Among 15 crystals of four elements, the task is to find a crystal whose effective hole mass is 0.66 mₑ to within 0.05 mₑ. The effective hole mass is calculated with r2SCAN, in VASP, candidate by candidate. Earlier calculations give the following band gap for each candidate.

```
candidate,band gap (eV)
KYBr2Cl2 (R3m),4.55
Cd6Te4SeS (C222),1.00
Al2InSbAs2 (Imm2),0.89
YSc3AlN5 (Cm),0.66
GaB2SbP2 (P3m1),0.43
CaAg2SiS4 (I222),0.91
Ga5InAs5P (Cm),0.87
Al2Ga2InAs5 (R3m),0.72
Sr2NbBiO6 (I4/m),2.46
Mg3Zn3Te5S (P3m1),1.87
KLi2InF6 (Fm-3m),5.18
Rb2Au2I3Cl3 (P1),0.43
La2LuAlO6 (C2/m),4.26
AlGaAsP (R3m),1.68
Al2B4PN5 (C222),2.51
```

In crystals of four elements, as earlier results show, a larger effective hole mass mostly accompanies a larger band gap. The search uses this as a guide. The first candidate is YSc3AlN5, with an effective hole mass of 0.43 mₑ. Below target. Next is Cd6Te4SeS, whose band gap is larger, at 1.00 eV. It returns 0.22 mₑ. Against the rule of thumb, Cd6Te4SeS lands further from the target. The band gap alone does not decide the outcome, and the search goes on. As the value is below the target, Sr2NbBiO6 is chosen next for its larger band gap of 2.46 eV. It yields 0.43 mₑ. The straight line through the two latest results meets the target at a band gap near 4.06 eV. The next candidate, La2LuAlO6 (4.26 eV), returns 1.38 mₑ. Drawing a straight line through the last two points gives a band gap of roughly 2.90 eV. Nearest among the rest is Al2B4PN5 (2.51 eV), yielding 0.67 mₑ. The search ends with this crystal, which meets the target after five runs.